This study searches 8 crystals of space group Cmmm that contain oxygen for a net spin moment per atom of 0.496 μB within 0.008 μB. Each candidate is evaluated in turn with LDA as implemented in VASP. Structural relaxation was carried out beforehand at the PBE level. The candidates are listed below together with their density of states near the Fermi level, as obtained in earlier calculations.

<table>
<tr><th>candidate</th><th>DOS within 0.2 eV of the Fermi level (states/eV per atom)</th></tr>
<tr><td>TiTaO4</td><td>0.7</td></tr>
<tr><td>NbVO4</td><td>0.6</td></tr>
<tr><td>TiVO4</td><td>0.5</td></tr>
<tr><td>TaVO4</td><td>0.6</td></tr>
<tr><td>TaMoO4</td><td>0.7</td></tr>
<tr><td>TiRuO4</td><td>0.6</td></tr>
<tr><td>NbRuO4</td><td>0.7</td></tr>
<tr><td>NbCrO4</td><td>0.2</td></tr>
</table>

The choice of candidates is guided by the observation, from earlier results for crystals of space group Cmmm that contain oxygen, that a higher density of states near the Fermi level tends to coincide with a smaller net spin moment per atom.

The initial calculation, for NbRuO4, returns a net spin moment per atom of 0.124 μB. The result is below the target, so NbCrO4, with a lower density of states near the Fermi level of 0.2 states/eV per atom, is calculated next and gives 0.499 μB. This crystal therefore meets the criterion of 0.496 μB, and the search concludes after two runs.